Question: which of 11 crystals of two elements has a minimum direct gap of 5.663 eV, within 0.200 eV? We calculate the minimum direct gap with PBEsol in ABINIT 10.8.3, one candidate at a time.

Known formation energies of the candidates, from earlier calculations:

| candidate | structure | formation energy (eV/atom) |
|---|---|---|
| AlP | zinc blende | -0.58 |
| CsBr | rock salt | -1.91 |
| Si5Ge3 | P-4m2 | 0.01 |
| GeO2 | Ima2 | -1.63 |
| ZnS | zinc blende | -0.83 |
| ZnSe | zinc blende | -0.67 |
| Sc4C3 | R-3m | -0.33 |
| SiO2 | P3_121 | -2.86 |
| Si3N4 | P6_3/m | -1.27 |
| NaSi | C2/c | -0.01 |
| SiO2 | Pccn | -2.85 |

In earlier results for crystals of two elements, formation energy and minimum direct gap mostly move in opposite directions: a higher formation energy, a smaller minimum direct gap. That tells us where to look.

1. First candidate: ZnSe. Its minimum direct gap comes out at 1.238 eV.
2. Below target. Next is SiO2 (Pccn), with a lower formation energy of -2.85 eV/atom. Result: 5.582 eV.

This is the crystal that was sought, with a value matching 5.663 eV.